Screening crystals of space group P3m1 that contain antimony for a specified minimum direct gap

A crystal with a minimum direct gap of 0.51 eV, within 0.03 eV, was sought among 13 crystals of space group P3m1 that contain antimony. The minimum direct gap was calculated for one candidate after another with r2SCAN in VASP 6.6.1. Before these calculations, the structures were relaxed with PBEsol. Below, each candidate is given with its mean atomic mass, which was known in advance.

| candidate | mean atomic mass (u) |
|---|---|
| AlInSbAs | 84.6 |
| Al3Sb2P | 59.2 |
| Al3Sb2As | 66.6 |
| AlIn2Sb3 | 103.7 |
| InBSbP | 69.6 |
| Al2InSb3 | 89.0 |
| AlGa2Sb2As | 80.8 |
| AuSbS2 | 95.7 |
| Al2GaSb3 | 81.5 |
| GaInSbAs | 95.3 |
| Al5InSb6 | 81.7 |
| AlB2Sb2As | 61.2 |
| GaInSbP | 84.3 |

Among crystals of space group P3m1 that contain antimony, earlier results indicate that the minimum direct gap is mostly smaller where the mean atomic mass is higher. This served as a guide in the search. The first calculation was done for Al5InSb6 and gave a minimum direct gap of 0.98 eV. To bring the result down, AuSbS2 was taken next, as its mean atomic mass of 95.7 u is higher. It gave 0.61 eV. The result exceeded the target, and AlIn2Sb3, whose mean atomic mass was 103.7 u, was chosen for its higher mean atomic mass. It gave 0.52 eV. This agrees with the target of 0.51 eV within the tolerance, and the search was concluded with this crystal. In total, three runs were made.